Calculations with PBE in VASP 6.6.1 determine at which biaxial strain in the (010) plane the strain normal to the plane of ZnGeN2 (Pna2_1) reaches -0.640 % within 0.200 %. Runs exist for -2.4, -1.2, +1.2 and +2.4 % and for no other setting.

The calculation at +2.4 % comes first and gives -1.409 %. As a crystal that is stretched in a plane usually gets thinner across it and the result so far is too low, the search moves to +1.2 %, giving -0.748 %. The target of -0.640 % is thus met within tolerance, after two runs.